This search varies the biaxial strain in the (001) plane for Ta2Nb2Mo2C3 (C2/m). The target in-plane stress is 13.5 GPa, within 2.0 GPa. Each run is a calculation with PBEsol in GPAW 26.7.0. Runs are possible only at -3, -1.5, +1.5 and +3 %.

Run 1 is at -1.5 %. It gives -9.0 GPa.
The value so far is too low. Since more stretching needs more tensile stress, the next setting is +1.5 %. It gives 7.8 GPa.
Drawing a straight line through the last two results points to about +2.5 %. The next run is at +3 %, the nearest possible. It gives 14.4 GPa.
The target 13.5 GPa is met within the tolerance. The search ends here.